Question for this entry: at which biaxial strain in the (001) plane does the density of W2MoSi6 (C222) come to 8.509 g/cm³ (within 0.010 g/cm³)? I answer it with PBE runs in GPAW 26.7.0. Runs are possible at -1, -0.5, 0, +0.5 and +1 % and at no other setting.

The first run, at 0 %, gives 8.561 g/cm³. Result is too high. From physics, stretching a crystal usually lowers its density. Next I ran +0.5 %, and it gave 8.503 g/cm³. This is within tolerance, so the search ends after two runs.